# Finding the share of Br replaced by Cl that gives CdGeBr6 (single layer) the wanted ionisation energy

Using PBEsol in VASP, I search for the share of Br replaced by Cl at which the ionisation energy of CdGeBr6 (single layer) equals 7.00 eV, within 0.03 eV. For this question, I am limited to 0, 33.3, 66.7 and 100 %.

A run at 66.7 % comes first, and it yields 7.32 eV.

The value so far is too high, but I do not yet know which way to go. A second run at 33.3 % gives 7.06 eV.

The last step went the right way but not far enough, so I go further, to 0 %. It gives 6.92 eV.

Neither 0 % nor 33.3 % gives a result within the tolerance, although the target of 7.00 eV lies between them and no setting is available in between. The closest is 33.3 % with 7.06 eV. Interpolating linearly, I estimate that the target is reached at about 19 %.